Which share of Ga replaced by Sc gives GaCuO2 (R-3m) a density of 5.07 g/cm³, within 0.08 g/cm³, is the question here, and calculations with PBEsol in VASP settle it. Only the settings 0, 33.3, 66.7 and 100 % enter the calculations, so the answer must come from among them.

Starting at 0 %, we find 6.27 g/cm³. With the first run at the edge of the range and its value too high, every remaining candidate lies on one side. The search turns to 33.3 % and obtains 5.67 g/cm³. A straight line through the last two runs reaches the target at about 67 %. The nearest available setting is 66.7 %, and it gives 5.11 g/cm³. That meets the target: at 66.7 %, the result is 5.11 g/cm³, after three runs in all.